Calculations with PET-OMAD-S in UPET are used to locate the biaxial strain in the (0001) plane at which the volume per atom of LaLuAl2O6 (R32) reaches 11.057 Å³ to within 0.020 Å³. Runs are limited to 0, +1, +2 and +3 %, and no intermediate settings are available.

We begin at 0 %, which gives 10.569 Å³. Physically, stretching a crystal usually gives it more volume. As the value so far is too low, the next run was made with +1 %, which yields 10.750 Å³. From the last two runs, a linear estimate puts the target at roughly +2.7 %. The run at +3 %, the nearest available setting, gives 11.058 Å³. With this, the target of 11.057 Å³ is met within the tolerance, and the search stops here.

All runs mentioned in this section appear in the table that follows, arranged in the order of their execution.

```
strain (%)	volume per atom (Å³)
0	10.569
1	10.750
3	11.058
```